For TiAlCu2 (Heusler), we want a density of 7.094 g/cm³ (within 0.030 g/cm³) and ask which pressure gives it. Calculations with LDA in CP2K 2026.2 were used to find out. Our choice was restricted to the settings we could actually run, which were 0, 4, 8 and 16 GPa.

The first run, at 0 GPa, gives 6.537 g/cm³. Since pressure raises the density and our value was too low, it made sense to try 4 GPa next. That run gave 6.694 g/cm³.

Drawing a straight line through the last two results puts the target near 14.2 GPa, so we ran the closest available setting, 16 GPa, and got 7.106 g/cm³. That lies within the tolerance of the target, so no more runs are needed.